We look for the share of F replaced by H that gives CaF2 (fluorite) a lattice parameter a of 5.451 Å, within 0.001 Å, using r2SCAN calculations in VASP 6.6.1. Keep in mind that calculations are possible at 0, 37.5, 50, 87.5 and 100 % only.

At 50 %, the first run gives 5.435 Å.

Next, to find out which way to move from a value that is too low, we run at 0 %: 5.451 Å.

The target of 5.451 Å is now met within the tolerance, and the search is complete.